This section looks for the biaxial strain in the (010) plane that brings the mean nearest-neighbour distance of Ni5Pd3Si8 (Pm) to 2.3164 Å within 0.0010 Å. Each run is a PBE calculation in VASP. You can pick from -3, -1.5, 0, +1.5 and +3 %, and no other settings are possible for the runs.

Our starting point is 0 %, with a result of 2.3320 Å.

The result so far is too high. Since stretching a crystal usually moves its atoms apart, the next run uses −3 %, which gives 2.3170 Å.

At −3 % the value is 2.3170 Å, which is close enough to 2.3164 Å. This took two runs.